So we have 8 crystals of space group Amm2 to pick from. Target formation energy: −0.703 eV/atom, tolerance 0.030 eV/atom. Calculations are r2SCAN in VASP 6.6.1, one crystal at a time.

Each candidate has a known mean nearest-neighbour distance from earlier calculations. They are listed below.

\begin{tabular}{lr}
\hline
candidate & mean nearest-neighbour distance (Å) \\
\hline
Zr2VW3Si3 & 2.569 \\
HfTiAl4O10 & 1.863 \\
InAuSb & 2.847 \\
Al4As3P & 2.416 \\
Y2Mg3Ag5 & 2.750 \\
Sc3ZrB2C4 & 1.784 \\
Ta2Nb2WMoP6 & 2.491 \\
AgAu2Sb & 2.830 \\
\hline
\end{tabular}

Earlier results for crystals of space group Amm2 show a pattern. Those with a larger mean nearest-neighbour distance mostly have a higher formation energy. We use that to pick the next candidate.

For InAuSb, the formation energy is −0.097 eV/atom. That's our starting point. That's above the target. We go for a smaller mean nearest-neighbour distance: Zr2VW3Si3, with 2.569 Å. Result: −0.429 eV/atom. From the last two points, a straight line gives a mean nearest-neighbour distance of roughly 2.340 Å. Al4As3P is closest among the rest, at 2.416 Å. We get −0.656 eV/atom. The value is too high, so we move to a smaller mean nearest-neighbour distance. We take HfTiAl4O10 (1.863 Å) and get −3.416 eV/atom. That was four runs in total. Put the results next to the search rule and we get a window for the mean nearest-neighbour distance, from 1.863 Å to 2.416 Å. None of the untried crystals fits in that window. The nearest value we saw was for Al4As3P: −0.656 eV/atom.